At which pressure does the minimum optical phonon frequency of BaZrO3 (cubic perovskite) reach 103 cm⁻¹, within 1 cm⁻¹? We answer this with PBE calculations in GPAW 26.7.0. Runs are restricted to 0, 3, 6 and 9 GPa, and no other settings can be requested.

We start at 0 GPa and obtain 93 cm⁻¹. Since the first run already sat at the end of the range and fell short of the target, only settings on one side are left. Next is 3 GPa: 102 cm⁻¹. With this result inside the tolerance, the search is complete.